Among 12 crystals that contain niobium, we look for one whose density of states near the Fermi level comes to 0.530 states/eV per atom within 0.020 states/eV per atom, calculating the density of states near the Fermi level with PBEsol in the unnamed plane-wave code for one candidate after another.

For each of the candidates, the volume per atom has been determined in previous calculations. The values are as follows.

```
candidate           volume per atom (Å³)
NbTe2 (CdI2 type)                  25.51
NbCrAlC (P6_3mc)                   12.60
NbNiGe2 (P4/nmm)                   14.56
HfTa2Nb2C5 (Cm)                    11.19
NbB (Cmcm)                         11.22
Nb4Al3 (P6/mmm)                    16.46
NbAs (NiAs type)                   17.32
HfTaNb2C2 (P3m1)                   14.20
NbIr3 (Cu3Au type)                 14.62
ZrHf2NbN4 (I-4m2)                  11.28
NbAl2W5 (P-4m2)                    15.44
TaNbN2 (Pmma)                      10.44
```

In earlier results for crystals that contain niobium, the volume per atom and the density of states near the Fermi level have mostly risen together, so that a larger volume per atom points to a higher density of states near the Fermi level. This serves as a guide for the search.

A first calculation, for NbNiGe2, gives 0.648 states/eV per atom.

This is too high, so a crystal with a smaller volume per atom comes next: NbCrAlC, whose volume per atom is 12.60 Å³. It gives 0.539 states/eV per atom.

This meets the target 0.530 states/eV per atom within the tolerance, and the search among the crystals concludes after two runs.